**Control of the volume per atom of Zn2Cd2SeS3 (P3m1) through the share of Se replaced by Te**

At which share of Se replaced by Te does the volume per atom of Zn2Cd2SeS3 (P3m1) come to 22.713 Å³, within 0.070 Å³? We answered this with PBEsol calculations in VASP 6.6.1. Only 0, 33.3, 66.7 and 100 % are available as settings for the runs.

The run at 100 % gives 24.114 Å³. The result of the first run was too high. That run used a setting at the end of the range, so only one side was left to search. With 33.3 %, the value was 23.198 Å³. We went further in the same direction, to 0 %. This gives 22.756 Å³. The target was 22.713 Å³, and this result is within the tolerance. The search ended after three runs.